**Controlling the electronic permittivity of Al2Ga3InN6 (P-4m2) through the biaxial strain in the (001) plane**

To determine the biaxial strain in the (001) plane at which Al2Ga3InN6 (P-4m2) attains an electronic permittivity of 5.553, within 0.010, a series of r2SCAN calculations was carried out in the unnamed plane-wave code. The underlying structures are those obtained from an earlier relaxation with PBE. Calculations are available only at -1.5, 0, +1.5 and +3 %, so the search is confined to these settings.

A first run at 0 % produces 5.526.

Since the value falls short of the target and one run gives no indication of direction, the next calculation is placed at −1.5 %, yielding 5.478.

According to a linear estimate from the last two runs, the target lies near +0.8 %. At +1.5 %, the nearest setting available, the calculation yields 5.591.

Between 0 % and +1.5 %, two adjacent settings among those available, the result passes through the target of 5.553 without either one falling within the tolerance. Of these, 0 % is closer, at 5.526, and linear interpolation suggests the target would be met at about +0.6 %.